### A search for a set band gap across crystals that contain cadmium

We search 12 crystals that contain cadmium for a band gap of 1.1 eV within 0.1 eV, running HSE06 in VASP on one candidate after another. These calculations use structures previously relaxed with PBE. Below, the table shows the mean atomic mass already available for all candidates.

| candidate | mean atomic mass (u) |
|---|---|
| BeCdTeSe (P3m1) | 82.00 |
| KCdCl3 (Pnma) | 51.57 |
| CsK3Cd2Hg2Sb4 (Pm) | 113.60 |
| Cd3HgSe4 (P-43m) | 106.71 |
| MgZn2CdSe4 (P-42m) | 72.92 |
| Zn2Cd2GeSnO8 (Pmm2) | 48.21 |
| Y2CdS4 (spinel) | 59.78 |
| CdBi2S4 (I-42d) | 94.09 |
| ZnCdGeO4 (Pmma) | 44.92 |
| CaCdAsCl (P-6m2) | 65.72 |
| Cd4Hg2Te5S (P3m1) | 126.74 |
| CdHg2Se3 (P3m1) | 125.08 |

For crystals that contain cadmium, earlier results link a higher mean atomic mass to a smaller band gap in most cases, and the search follows this trend. The first calculation, for CdHg2Se3, returns a band gap of 0.2 eV. Too low. The next choice is CsK3Cd2Hg2Sb4, with a lower mean atomic mass of 113.60 u, and it returns 0.2 eV. To raise the value, we pick a crystal with a lower mean atomic mass, CdBi2S4 at 94.09 u. It gives 1.5 eV. A straight line through the last two results puts the target at a mean atomic mass of about 100.09 u. The closest remaining candidate is Cd3HgSe4, at 106.71 u, and it gives 1.0 eV. That result matches the target within the tolerance, and this crystal is the one the search looks for.